We ask at which share of N replaced by C the density of ZrN (rock salt) reaches 6.899 g/cm³ within 0.030 g/cm³, and answer this with PBEsol calculations in VASP. We compute this quantity only at 0, 25, 50, 75 and 100 %.

A first calculation at 100 % gives 6.730 g/cm³. Because the first run sits at an extreme setting and its value falls short of the target, every remaining candidate lies on one side. The next run uses 75 % and yields 6.885 g/cm³. With this value inside the tolerance around the target of 6.899 g/cm³, the search concludes.